Tuning the volume per atom of HfW3Mo2N6 (C2/m) by pressure

For HfW3Mo2N6 (C2/m), the volume per atom depends on the pressure. This search finds the pressure that gives a volume per atom of 10.326 Å³, within 0.010 Å³. The calculations are done with SevenNet-l3i5 in SevenNet 0.13.0. Only the settings 0, 2, 4 and 6 GPa are available for runs.

A first calculation is made at 0 GPa. It returns 10.536 Å³. The value so far is too high. Since pressure lowers the volume per atom, the next setting is taken from the side this points to. That setting is 4 GPa. It gives 10.400 Å³. A linear estimate from the last two runs puts the target near 6.2 GPa. The closest setting that can be used is 6 GPa. It gives 10.332 Å³. The target of 10.326 Å³ is reached within the tolerance. The search stops after three runs.

The table that follows gives all runs in the sequence in which they were carried out.

\begin{tabular}{lr}
\hline
pressure (GPa) & volume per atom (Å³) \\
\hline
0 & 10.536 \\
4 & 10.400 \\
6 & 10.332 \\
\hline
\end{tabular}